For Mg2CdHgTe4 (P3m1), we want an electron affinity of 3.33 eV (within 0.03 eV) and ask which thickness of a film with (11-20) faces gives it. Calculations with HISS in the unnamed code were used to find out. The structures we used were relaxed beforehand with a different method, HSE06. Our choice was restricted to the settings we could actually run, which were 4.6, 6.9, 9.2 and 11.4 Å.

The first run, at 4.6 Å, gives 3.03 eV. The value from the first run, at the extreme setting, was too low. With only one direction left to go, we moved on to 6.9 Å. This run gave 3.33 eV. We stopped here, since this result is within the tolerance. In total the search took two runs.